A search among crystals of space group Pnnm that contain sulfur for a prescribed lattice parameter c

The task is to identify which of 12 crystals of space group Pnnm that contain sulfur has a lattice parameter c of 3.353 Å, within 0.020 Å. The lattice parameter c is calculated with PBEsol in VASP, one candidate at a time.

The following table gives the known mean atomic mass for every candidate.

| candidate | mean atomic mass (u) |
|---|---|
| CrS2 | 39 |
| MnS2 | 40 |
| LiAgS2 | 45 |
| Bi2SO2 | 96 |
| RuS2 | 55 |
| LiAuS2 | 67 |
| CoS2 | 41 |
| RhS2 | 56 |
| AlS | 30 |
| PtS2 | 86 |
| LiCuS2 | 34 |
| VS2 | 38 |

In earlier results for crystals of space group Pnnm that contain sulfur, the crystals with a higher mean atomic mass mostly also have a larger lattice parameter c. The search makes use of this.

The first calculation, for RhS2, gives 3.649 Å.

The value is above the target. A lower mean atomic mass is therefore sought, and LiCuS2 (34 u) is calculated next, giving 3.356 Å.

This result matches the target within the tolerance, so the crystal is the one being looked for. The search required two runs.